## A crystal with the target Young's modulus among crystals that contain tellurium

Which of 10 crystals that contain tellurium has a Young's modulus of 40 GPa, within 1 GPa? To answer this, I calculated the Young's modulus of one candidate after another with MACE-MPA-0 in MACE 0.3.16. Each candidate's volume per atom was already available from earlier calculations. I list them here.

```
candidate             volume per atom (Å³)
Rb2Pd3Te4 (Fddd)                     31.96
MnCdTe2 (P-4m2)                      34.82
Pb4TeSeSO (P2/m)                     28.31
Mg6TeSe4S (P3m1)                     27.60
AgTeSe2 (I4/mmm)                     23.99
Zn6Cd6Te2SeS9 (P31m)                 25.07
AlAgSnTe4 (I-4)                      34.74
Zn3CdTe2O2 (P-4m2)                   20.50
BeSnPb2Te4 (P2/m)                    31.00
Sb3As5Te6 (Pm)                       28.78
```

To choose among the candidates, I relied on earlier results for crystals that contain tellurium: in these, the Young's modulus is mostly lower where the volume per atom is larger. For the first candidate, AgTeSe2, the calculation gives 61 GPa. Since the result exceeds the target, the next candidate has a larger volume per atom. I took Rb2Pd3Te4 (31.96 Å³) and obtained 16 GPa. Drawing a straight line through the two most recent results gives a volume per atom of roughly 27.71 Å³. I therefore calculated Mg6TeSe4S (27.60 Å³), the nearest candidate left, and obtained 44 GPa. A straight line through the last two results puts the target at a volume per atom of about 28.22 Å³. Of the remaining candidates, Pb4TeSeSO comes nearest (28.31 Å³), and it gives 40 GPa. That is within the tolerance of the target, and I stopped the search at this crystal.